We calculate the maximum zone-centre phonon frequency without LO shift of 10 crystals of two elements one by one with SevenNet-0 in SevenNet until one reaches 138 cm⁻¹ within 8 cm⁻¹.

Previous calculations already determine the mean nearest-neighbour distance for every candidate, which the table summarises.

| candidate | mean nearest-neighbour distance (Å) |
|---|---|
| FeMo7 (Im-3m) | 2.718 |
| ThSe2 (Pnma) | 2.989 |
| NbSi2 (I4/mmm) | 2.692 |
| Pt3Si7 (Im-3m) | 2.472 |
| Co2Ni (CdI2 type) | 2.462 |
| ThTe2 (Pnma) | 3.201 |
| CuIr2 (I4/mcm) | 2.418 |
| MnFe5 (C2/m) | 2.435 |
| ThS2 (Pnma) | 2.853 |
| FePd (WC type) | 2.663 |

For crystals of two elements, earlier results link a larger mean nearest-neighbour distance to a mostly lower maximum zone-centre phonon frequency without LO shift, and the search relies on this link.

We begin with Pt3Si7, which gives 408 cm⁻¹. The result is too high. A larger mean nearest-neighbour distance points to ThTe2, with 3.201 Å, and the calculation gives 136 cm⁻¹. This crystal is the one the search looks for, so it ends here.